The aim is to find the pressure at which ZrPbN2 (P3m1) has a lattice parameter a of 3.454 Å, within 0.003 Å. The runs were made with LDA in CP2K. For this question the available settings are 0, 1.5, 3, 4.5 and 6 GPa. No other values can be computed.

The search starts at 0 GPa, with a result of 3.470 Å. It is known that pressure usually shortens the lattice parameters. As the value obtained so far is too high, the search moves to 3 GPa, and the result there is 3.441 Å. Following a straight line through the last two runs, the target lies near 1.7 GPa. The next run uses 1.5 GPa, the nearest setting, and gives 3.455 Å. Since this falls within the tolerance, the search is complete after three runs.

Below, the same runs are summarized in a single table, ordered as they were carried out.

```
pressure (GPa)  a (Å)
0               3.470
3               3.441
1.5             3.455
```